**Crystals of three elements screened for a given effective hole mass**

This search went through 14 crystals of three elements to find one with an effective hole mass of 0.303 mₑ, within 0.060 mₑ, with the effective hole mass obtained for each candidate in turn from r2SCAN+rVV10 calculations in the unnamed plane-wave code.

For each candidate, the band gap was available from previous calculations. These values are listed here.

| candidate | structure | band gap (eV) |
|---|---|---|
| Al6AsN5 | R32 | 1.05 |
| Cu4SeO | P-43m | 1.39 |
| Pb2SeS | P4/nmm | 0.54 |
| ZnSn3O4 | P4mm | 1.16 |
| Bi2SeO5 | Aem2 | 3.32 |
| GeSnS2 | P4mm | 0.34 |
| H4SeC7 | Pbca | 2.68 |
| In4Se3S | R3m | 0.83 |
| MgSnSe2 | P4/nmm | 0.49 |
| Sc2TeSe2 | R3m | 0.66 |
| SiPS3 | Pc | 1.84 |
| In6Se5S | Cm | 0.86 |
| MgSc2Se4 | R-3m | 1.73 |
| CdPbI4 | R-3m | 2.29 |

The choice of the next candidate followed earlier results for crystals of three elements, in which a larger band gap was mostly accompanied by a larger effective hole mass.

The search began with ZnSn3O4. Its effective hole mass was calculated as 0.823 mₑ. Because the last result was too high, GeSnS2, with a smaller band gap of 0.34 eV, was calculated next and gave 0.309 mₑ. With this result close enough to 0.303 mₑ, the search among the crystals was complete.